This section searches 12 crystals that contain germanium for a density of 5.82 g/cm³ within 0.20 g/cm³, calculating one candidate at a time with PBEsol in VASP. For all candidates the mean atomic mass is available in advance. It is listed below.

```
candidate     structure  mean atomic mass (u)
ZnGeP2            P-4m2                  50.0
Si11Ge             C222                  31.8
TiSiGeO6             P2                  27.2
SiGe5N8           F-43m                  35.9
TiSiGeSnO8         Imm2                  32.9
Fe4Co2SiGe       Pmn2_1                  55.2
Si3GeO8            Fmm2                  23.7
Pd8Si7Ge             Cm                  70.0
Al4GeSb2Te        I-42m                  69.0
Ni3Pt2Si3Ge2       P3m1                  79.6
GeSnPb4C4          Imm2                 106.8
LaCoAuGe2         I-4m2                 108.0
```

Among crystals that contain germanium, a higher mean atomic mass has mostly gone with a higher density in earlier results, and the choice is made accordingly.

The first candidate is LaCoAuGe2, whose density comes out as 9.70 g/cm³. This is too high, so a crystal with a lower mean atomic mass is taken next: Al4GeSb2Te, with a mean atomic mass of 69.0 u. It gives 4.09 g/cm³. The last two results, connected by a straight line, point to a mean atomic mass of about 81.0 u. The next candidate is therefore Ni3Pt2Si3Ge2, whose mean atomic mass of 79.6 u is closest. Its result is 8.80 g/cm³. A straight line through the last two results places the target at a mean atomic mass of about 72.9 u. Of the remaining candidates, Pd8Si7Ge comes nearest (70.0 u), and it gives 7.91 g/cm³. No match was found. The mean atomic mass of the wanted crystal should fall between 69.0 u and 70.0 u, judging by the results so far and the guiding rule, and no candidate left untried lies in that interval. Among the crystals computed in four runs, Al4GeSb2Te came closest, with 4.09 g/cm³.